For AlGaPN (P3m1), a mean nearest-neighbour distance of 2.0723 Å is wanted, with a tolerance of 0.0010 Å. The biaxial strain in the (0001) plane is changed from run to run, and the mean nearest-neighbour distance is calculated each time with PBEsol in Quantum ESPRESSO 7.5. Calculations can be run only at the following settings: -2, -1, 0, +1 and +2 %.

First, the calculation is run at 0 %, giving 2.0587 Å. So far the result is too low. It is known that stretching a crystal usually moves its atoms apart. Accordingly, +1 % is tried next, and 2.0653 Å is obtained.

If a straight line is drawn through the last two results, the target is reached at about +2.1 %. The run is made at the nearest available setting, +2 %, and gives 2.0721 Å. The target is therefore met within the tolerance, and the search ends here after three runs.